The question is this. At which strain along [111] under uniaxial stress does the basal-plane Drude plasma energy of Ba (bcc) reach 3.08 eV, within 0.01 eV? Calculations with PBEsol in the unnamed plane-wave code will answer it. Only the settings -2.4, -1.2, +1.2 and +2.4 % can be computed. Values between them are not available.

The first setting is +2.4 %. It gives 2.91 eV.

The value from the first run is too low. That run used the outermost setting, so nothing lies further in that direction. We therefore turn to -1.2 %, and obtain 3.07 eV.

This is within the tolerance. No further run is needed.